Search over 11 point defects in crystals that contain aluminium for a substitution energy of 6.095 eV within 0.200 eV. Method: PBE in Quantum ESPRESSO 7.5, one candidate per run.

Each candidate's change in volume per atom, taken from earlier calculations, is listed below.

```
candidate	crystal structure	defect	change in volume (%)
NaLiAl2O4	Pc	Mg-doped, cell of 32 atoms	1.6
VAl3	I4/mmm	Si-doped, cell of 36 atoms	-0.7
YAl2N3	P-3m1	Pb-doped, cell of 24 atoms	5.1
AlB2P3	P3m1	Zn-doped, cell of 24 atoms	3.7
HfNbAlC	P-3m1	P-doped, cell of 32 atoms	2.5
ScAlN2	C2/m	Ge-doped, cell of 24 atoms	1.3
AlNiCuRu	F-43m	Pd-doped, cell of 32 atoms	1.3
AlGa2AsP2	Imm2	O-doped, cell of 30 atoms	-1.7
AlNi	CsCl type	Zn-doped, cell of 32 atoms	1.3
AlCuS2	I-42d	Cd-doped, cell of 32 atoms	3.1
CdAl2O4	spinel	Zn-doped, cell of 56 atoms	-1.2
```

Earlier results for point defects in crystals that contain aluminium show that those with a larger change in volume per atom mostly have a higher substitution energy. This guides the choice.

For Pd-doped AlNiCuRu, tried first, the substitution energy comes out at 0.134 eV.

The result is too low. Pb-doped YAl2N3, with the larger change in volume per atom of 5.1 %, follows and gives 6.034 eV.

So this crystal is the one sought.